We have 10 crystals that contain oxygen and want one with a density of states near the Fermi level of 0.248 states/eV per atom, allowing 0.020 states/eV per atom. Calculations with vdW-DF in SIESTA are made for one candidate at a time. We did not relax the structures with the same method: that step had already been done with r2SCAN. The following table gives the mean atomic mass of all candidates, known before the search begins.

| candidate | structure | mean atomic mass (u) |
|---|---|---|
| Fe2O3 | R-3c | 31.9 |
| RuO2 | rutile | 44.4 |
| SrCu2O3 | Cmmm | 43.8 |
| Zn4Bi2O | I4/mmm | 99.4 |
| IrO2 | rutile | 74.7 |
| Cd4Bi2O | I4/mmm | 126.2 |
| GaInAu2O4 | C2/m | 80.3 |
| V2O3 | R-3c | 30.0 |
| CsLaPb2O6 | P4/mmm | 78.2 |
| VNiO3 | Cmcm | 31.5 |

A useful guide comes from earlier results for crystals that contain oxygen. Those with a higher mean atomic mass mostly have a lower density of states near the Fermi level, so we pick candidates with this in mind.

Our first candidate, V2O3, has a density of states near the Fermi level of 0.787 states/eV per atom. Since we are above the target, we choose a crystal with a higher mean atomic mass. GaInAu2O4, at 80.3 u, gives 0.107 states/eV per atom. By a straight-line estimate, we want a mean atomic mass of about 69.9 u. The remaining candidate closest to this is IrO2, at 74.7 u, and it gives 0.499 states/eV per atom. This is too high, so we turn to a crystal with a higher mean atomic mass: CsLaPb2O6, whose mean atomic mass is 78.2 u. It gives 0.250 states/eV per atom. This is the crystal we were looking for, and the search ends here after four runs.